At which biaxial strain in the (100) plane does the strain normal to the plane of Fe7Ni (Pmmm) reach -1.4 %, within 0.3 %? To answer this, calculations with PBEsol in VASP are run at several settings. The calculations, however, can only be carried out at -2, -1, +1 and +2 %, and at no other settings.

The search opens with a run at -1 %, and the result is 1.4 %. The result up to this point is too high. It is known that a crystal that is stretched in a plane usually gets thinner across it, so the setting has to be shifted accordingly, and with +1 % the calculation gives -1.2 %. Since this is within the tolerance, no further runs are needed, and the search ends after two runs.